# Dependence of the density of V2AlC (P6_3/mmc) on strain along [0001] under uniaxial stress

The aim is to find the strain along [0001] under uniaxial stress for which V2AlC (P6_3/mmc) has a density of 4.91 g/cm³, to within 0.01 g/cm³. Calculations with r2SCAN, carried out in the unnamed code, serve this purpose. Results can be obtained at 0, +1, +2 and +3 %, and at no other settings.

At 0 %, the first run produces a value of 4.94 g/cm³. The result so far is too high. The relation that stretching a crystal usually lowers its density determines the side on which the search continues, and the calculation at +1 % yields 4.92 g/cm³. This value lies within the tolerance, and the search concludes.